The search determines the thickness of a film with (10-10) faces at which the electron affinity of GaAs (wurtzite) reaches 3.22 eV to within 0.03 eV, using HSE06@PBE calculations in GPAW. Structural relaxation preceded the calculations and was done with PBEsol. Results are available solely for 3.5, 6.9, 10.4 and 13.9 Å.

At 13.9 Å the result is 3.74 eV. Since the result at the extreme setting was already too high, the search continues on the one remaining side with 6.9 Å, which gives 3.61 eV. Continuing in the same direction to 3.5 Å gives 3.24 eV. This meets the target within the tolerance and concludes the search.